The aim of this search is to find the pressure at which the lattice parameter a of TaAlCu (Amm2) reaches 7.99 Å, within 0.01 Å. Each setting is checked by a calculation with PBEsol in the unnamed plane-wave code. No runs can be made between the listed settings, which are 0, 2, 4 and 6 GPa.

At 4 GPa, the starting point, the result is 7.94 Å. The latest result is too low. The next setting is taken from the side indicated by the fact that pressure usually shortens the lattice parameters, so the search proceeds to 0 GPa, where the value is 7.99 Å. This result lies within the tolerance around the target of 7.99 Å, so the search stops here after two runs.